## A crystal with a set mean nearest-neighbour distance, sought among crystals that contain carbon

Which of 10 crystals that contain carbon has a mean nearest-neighbour distance of 1.949 Å, within 0.030 Å? Candidates are calculated one after another with PBEsol, run in VASP.

For guidance, the already known mean atomic mass of every candidate is tabulated below.

```
candidate	mean atomic mass (u)
Si8Ge3C5 (Pm)	31
MgPbSeC (R3m)	81
Si5GePbC5 (Cm)	40
HfNb4C2N3 (R3m)	62
BeSiCO (Amm2)	16
PdCN2 (P6_3/mmc)	37
La3Mn3Al2C2 (P-4m2)	66
Cr2C (I4/mcm)	39
Sc3TlC (Pm-3m)	70
Ge2Pb9C (P3m1)	169
```

The choice was guided by earlier results for crystals that contain carbon: where the mean atomic mass is higher, the mean nearest-neighbour distance is mostly larger as well. The search starts with BeSiCO, for which a mean nearest-neighbour distance of 1.744 Å is obtained. The value lies below the target. A higher mean atomic mass is therefore sought, and Si5GePbC5, at 40 u, gives 1.961 Å. This crystal is the one sought, and the search ends.